Among 17 crystals of space group R-3m that contain fluorine, a crystal is sought whose minimum direct gap is 4.5 eV ± 0.2 eV. Candidates are calculated one by one with PBE in SIESTA 5.4.2. For each candidate, the formation energy is available from earlier calculations. The values are these:

<table>
<tr><th>candidate</th><th>formation energy (eV/atom)</th></tr>
<tr><td>SrCdF4</td><td>-3.17</td></tr>
<tr><td>SrMgF4</td><td>-3.70</td></tr>
<tr><td>NaLiBi2F12</td><td>-2.17</td></tr>
<tr><td>Ca2PF</td><td>-2.11</td></tr>
<tr><td>Ca2NF</td><td>-2.25</td></tr>
<tr><td>ScAuF4</td><td>-2.81</td></tr>
<tr><td>NaLiAs2F12</td><td>-2.36</td></tr>
<tr><td>Ca2SbF</td><td>-1.82</td></tr>
<tr><td>NaHF2</td><td>-2.37</td></tr>
<tr><td>NaYF4</td><td>-3.75</td></tr>
<tr><td>NaLiSb2F12</td><td>-2.49</td></tr>
<tr><td>Li4AsF</td><td>-1.31</td></tr>
<tr><td>NaLiP2F12</td><td>-2.80</td></tr>
<tr><td>LiScF4</td><td>-3.75</td></tr>
<tr><td>KYF4</td><td>-3.86</td></tr>
<tr><td>RbYF4</td><td>-3.80</td></tr>
<tr><td>SrCaF4</td><td>-4.06</td></tr>
</table>

For crystals of space group R-3m that contain fluorine, earlier results indicate that the minimum direct gap is mostly smaller where the formation energy is higher. The search uses this as a guide.

The first candidate is NaLiBi2F12, with a minimum direct gap of 1.9 eV. The value is below the target, which calls for a lower formation energy. SrCdF4, at -3.17 eV/atom, gives 4.4 eV. The tolerance is met, and this crystal is the one looked for. The search took two runs.